This section searches for the share of Ge replaced by Sn that brings the lattice parameter b of Si11Ge3C2 (Cm) to 3.7610 Å, within 0.0030 Å. All runs use PBE in SIESTA 5.4.2. The calculations are possible at 0, 33.3, 66.7 and 100 % and at no other setting.

The first run, at 33.3 %, gives 3.7088 Å. Because the result is too low and one run gives no direction, we add a run at 100 %, which yields 3.7593 Å. Since the value is within the tolerance, the search ends.